For MgZnO2 (P3m1), the biaxial strain in the (11-20) plane giving a band gap of 1.698 eV within 0.010 eV is sought by calculation (PBEsol, VASP 6.6.1). Only the following settings are open for runs: 0, +1, +2 and +3 %.

First run at +3 %: 1.483 eV. The starting setting was the end of the available range, and its value was too low. The search can move in one direction only. Next: +2 %, giving 1.556 eV. The last two runs, joined by a straight line, put the target near +0.1 %. At 0 %, the nearest setting, the result is 1.692 eV. The target was 1.698 eV, and this result is within tolerance. Done.

The table gives every run in order of execution.

\begin{tabular}{lr}
\hline
strain (\%) & band gap (eV) \\
\hline
3 & 1.483 \\
2 & 1.556 \\
0 & 1.692 \\
\hline
\end{tabular}